At which biaxial strain in the (001) plane does the volume per atom of Mn2WSn (Heusler) reach 14.54 Å³, within 0.03 Å³? We answer this with calculations using PBE in VASP. Runs are available at 0, +1.2, +2.4 and +3.6 % and at no other settings.

Our starting point is 0 %, which gives 14.13 Å³. The value so far is too low. We know that stretching a crystal usually gives it more volume, so the next setting to try is +1.2 %. It gives 14.34 Å³.

A straight line through the last two runs reaches the target at about +2.3 %. The nearest available setting is +2.4 %, which gives 14.55 Å³. This result is close enough to the target, so the search stops after three runs.

To close this part, the following table gathers all the runs in the order they were carried out.

| strain (%) | volume per atom (Å³) |
|---|---|
| 0 | 14.13 |
| 1.2 | 14.34 |
| 2.4 | 14.55 |